At which biaxial strain in the (100) plane does the density of states near the Fermi level of PdPt3Si3Ge (Pm) come to 0.35 states/eV per atom, within 0.01 states/eV per atom? This is determined from PBEsol calculations carried out in the unnamed plane-wave code. The available runs are restricted to 0, +1.5, +3 and +4.5 %, and no intermediate settings can be computed.

Starting at +1.5 %, the calculation returns 0.27 states/eV per atom. The first result lies below the target, but the direction in which to proceed cannot be inferred from one run. At +4.5 %, the value is 0.35 states/eV per atom. The result is within the tolerance, so the search is complete after two runs.